### Control of the mean nearest-neighbour distance of Ti2GaC (P6_3/mmc) by shear strain between [0001] and [11-20]

At which shear strain between [0001] and [11-20] does the mean nearest-neighbour distance of Ti2GaC (P6_3/mmc) reach 2.275 Å, within 0.001 Å? We answer this with PBE calculations in VASP. The accessible settings are restricted to 0, +1.8, +3.6 and +5.4 %.

At 0 %, the result is 2.296 Å. The first run, at an extreme setting, gave a value too high, so only settings on one side remain. +3.6 % is next and gives 2.275 Å. The result lies within tolerance, so the search stops after two runs.